We calculate the shear modulus of 11 crystals of space group F-43m that contain molybdenum one after the other with PBEsol in the unnamed code, until a value lies within 3.00 GPa of 45.87 GPa. The table below lists the formation energy of every candidate, taken from earlier calculations.

```
candidate  formation energy (eV/atom)
NbWMo2                          −0.07
ZrTiIrMo                        −0.54
TaRuWMo                         −0.09
TiNbMo2                         −0.08
AlCuWMo                          0.18
TiNbRhMo                        −0.41
TiNbAlMo                        −0.23
NbNiWMo                          0.11
TiTaIrMo                        −0.58
TaIrWMo                         −0.08
NbVMo2                          −0.08
```

Earlier results show a trend for crystals of space group F-43m that contain molybdenum. Those whose formation energy is higher mostly have a lower shear modulus, and this guides the selection.

Candidate 1, NbVMo2, yields 82.92 GPa.

Above target, so the search moves to AlCuWMo, with a higher formation energy (0.18 eV/atom), and obtains 45.07 GPa.

The target of 45.87 GPa is reached with AlCuWMo, at 45.07 GPa, after two runs.